For Zr2TiTaSi4 (Pm), the strain along [100] under uniaxial stress is varied until the density is 6.727 g/cm³ within 0.005 g/cm³. All runs use PBEsol in VASP 6.6.1. No settings other than 0, +1, +2 and +3 % are available for runs.

At 0 % the result is 6.796 g/cm³.

The value so far is too high. Since stretching a crystal usually lowers its density, the next run uses +2 %, which gives 6.727 g/cm³. That is close enough to the target, so the search stops here.